The target is a strain normal to the plane of 1.165 % for BiSbAs2O10 (P-1), within 0.100 %. The setting to vary is biaxial strain in the (100) plane. Each run uses MACE-MPA-0 in MACE. The settings at which a calculation may be performed are restricted to -2, -1, +1 and +2 %.

The search begins at +2 %. There the value is -1.078 %.
So far the result was too low. It is known that a crystal that is stretched in a plane usually gets thinner across it. That pointed to +1 % as the next setting. The run gave -0.566 %.
A straight line through the last two runs reaches the target at about -2.4 %. The nearest available setting is -2 %. It gives 1.200 %.
This is within the tolerance. The search ends here.